A defect formation energy of 2.54 eV, within 0.30 eV, was sought among 13 gallium interstitials by calculating one candidate at a time with PBE in VASP 6.6.1.

The candidates are listed below together with their maximum shift of a host atom, as determined in earlier calculations.

| candidate | crystal structure | defect | max. shift of a host atom (Å) |
|---|---|---|---|
| GaAlN2 | P3m1 | Ga interstitial, cell of 49 atoms | 1.88 |
| Al5Ga2 | R-3m | Ga interstitial, cell of 29 atoms | 1.27 |
| ScGa3O6 | P-3m1 | Ga interstitial, cell of 31 atoms | 1.09 |
| Sr2GaIn2Pb | P3m1 | Ga interstitial, cell of 25 atoms | 0.80 |
| Al6GaAs6P | Imm2 | Ga interstitial, cell of 29 atoms | 1.70 |
| GaP | R-3m | Ga interstitial, cell of 29 atoms | 0.21 |
| Ga3Sb2As | P3m1 | Ga interstitial, cell of 25 atoms | 0.14 |
| GaInN2 | R3m | Ga interstitial, cell of 29 atoms | 1.14 |
| GaIn2N3 | P3m1 | Ga interstitial, cell of 37 atoms | 1.32 |
| AlGa2InO6 | R3 | Ga interstitial, cell of 41 atoms | 1.40 |
| GaIn3Pt2 | P-4m2 | Ga interstitial, cell of 25 atoms | 0.21 |
| GaN | wurtzite | Ga interstitial, cell of 37 atoms | 0.86 |
| Ga2SbAs | R3m | Ga interstitial, cell of 29 atoms | 0.17 |

The selection was guided by earlier results for gallium interstitials, in which a larger maximum shift of a host atom is mostly accompanied by a higher defect formation energy.

For the Ga interstitial in Ga3Sb2As, the first candidate, the calculation gave 1.50 eV. This result is too low, so a candidate with a larger maximum shift of a host atom was taken next: the Ga interstitial in GaP, with a maximum shift of a host atom of 0.21 Å. It gave 2.72 eV. The result matches the target of 2.54 eV, and the search among the crystals was ended.